Search over pressure for the target mean nearest-neighbour distance of HfTe2 (CdI2 type)

Runs with LDA in Quantum ESPRESSO determine at which pressure the mean nearest-neighbour distance of HfTe2 (CdI2 type) equals 2.8213 Å, within 0.0030 Å. The search is limited to the settings 0, 2, 4, 6 and 8 GPa.

Starting at 8 GPa, the calculation gives 2.7834 Å. The value so far is too low. Since pressure usually brings the atoms closer together, the search moves to 4 GPa, which gives 2.8081 Å. The last two runs, joined by a straight line, point to roughly 1.9 GPa. At 2 GPa, the nearest available setting, the result is 2.8226 Å. That is within the tolerance, which ends the search after three runs.

The following table collects every run from this report in the order of execution.

```
pressure (GPa),mean nearest-neighbour distance (Å)
8,2.7834
4,2.8081
2,2.8226
```